We determine the biaxial strain in the (0001) plane at which the mean nearest-neighbour distance of KAlSiO4 (P6_3) reaches 1.8511 Å, within 0.0010 Å, using PET-OMat-S calculations in UPET. Calculations are available only at -2, -1, 0, +1 and +2 %.

We begin at -1 %, which gives 1.8417 Å. It is known that stretching a crystal usually moves its atoms apart. As the result was too low, the search moved to +1 % and obtained 1.8513 Å. The result meets the target of 1.8511 Å within the tolerance, ending the search after two runs.